We look for the share of Al replaced by Cd that brings the lattice parameter c of Al2AsP (Cm) to 8.0339 Å, allowing a deviation of 0.0070 Å. Each run uses PBEsol in VASP 6.6.1. Keep in mind that the crystal can be computed at 0, 5.56, 8.33 and 16.67 % only.

At 5.56 %, the first calculation gives 7.9305 Å. The value is below the target. With only one run, the direction is not yet known, so we try 8.33 % as well and obtain 7.9311 Å. The last step went the right way but not far enough, so the next run is at 16.67 %, further on. It gives 8.0337 Å. This meets the target of 8.0339 Å within the tolerance, and the search ends.